**Selecting from crystals that contain zinc by their effective electron masses**

Among 11 crystals that contain zinc, the task is to identify a crystal whose effective electron mass equals 0.075 mₑ within 0.010 mₑ. Each candidate in turn is calculated with PBEsol in VASP 6.6.1. The following table collects the band gap of every candidate, taken from earlier calculations.

```
candidate     structure  band gap (eV)
Zn3Al3As2PS3         Cm          1.425
Zn2HgSe3           Imm2          0.296
HfZnGa2N4         I-42m          2.186
TiZnCdSnO6           R3          2.315
CsKZnSe2          P-4m2          0.710
Zn5SeS4            Imm2          1.757
ThZnSe3            Cmcm          0.663
Zn6Te2Se3S           P1          0.425
TaNbZnO6         P4_2nm          2.503
MgZn4CdS6            C2          1.991
Ba2ZnH6          I4/mmm          1.407
```

For crystals that contain zinc, it is known from earlier results that the band gap and the effective electron mass mostly rise together: those with a larger band gap tend to have a larger effective electron mass. This served as a guide in choosing.

As a starting point, CsKZnSe2 is calculated, giving an effective electron mass of 0.286 mₑ. As this is above the target, the next candidate is Zn2HgSe3, whose band gap of 0.296 eV is smaller. Its calculation yields 0.035 mₑ. A straight line through the last two results puts the target at a band gap of about 0.362 eV. Of the remaining candidates, Zn6Te2Se3S comes nearest, with 0.425 eV, and it gives 0.069 mₑ. Since this lies within the tolerance, the crystal in question is the one sought, and the search stops after three runs.